# A beginner's guide to choosing among films with (100) faces by minimum direct gap

Which of 12 films with (100) faces has a minimum direct gap of 1.413 eV, within 0.060 eV? We calculate the minimum direct gap with PBE in VASP, one candidate at a time. Here is the mean nearest-neighbour distance for each candidate, as found in earlier calculations.

\begin{tabular}{lrrr}
\hline
candidate & crystal structure & film & mean nearest-neighbour distance (Å) \\
\hline
GaPSe4(100) & I-4 & 12.0 Å & 2.2613 \\
ScAlInN3(100) & – & 10 Å, Sc at the surface & 1.9751 \\
Al3Ga2Sb4As(100) & Imm2 & 4.3 Å & 2.5888 \\
Cd2SeS(100) & Pmn2\_1 & 4.3 Å & 2.5193 \\
GaIn2Sb3(100) & I-4m2 & 4.6 Å & 2.7507 \\
ZrSiO4(100) & I-4m2 & 7.5 Å & 1.8102 \\
Al3AsP2(100) & Pmn2\_1 & 9.9 Å & 2.3743 \\
InAuAsCl(100) & Pmn2\_1 & 4.1 Å & 2.5165 \\
HfSnO4(100) & C2/m & 15.8 Å & 2.0643 \\
TiO2(100) & Pbcn & 9.2 Å & 1.8467 \\
Al2Ga3AsP4(100) & Imm2 & 7.9 Å & 2.3640 \\
Al3Sb2P(100) & I-4m2 & 4.2 Å & 2.4863 \\
\hline
\end{tabular}

For films with (100) faces, earlier results suggest that a larger mean nearest-neighbour distance usually goes with a smaller minimum direct gap. This helps us decide which candidate to try. Our first calculation is for InAuAsCl(100), with a result of 1.135 eV. Since the value falls short, we look for a smaller mean nearest-neighbour distance. Al3AsP2(100) has 2.3743 Å, and its result is 1.157 eV. Too low. The next candidate should have a smaller mean nearest-neighbour distance, so we take GaPSe4(100), at 2.2613 Å, and get 1.402 eV. This is within the tolerance of the target, so this crystal is the one we were looking for.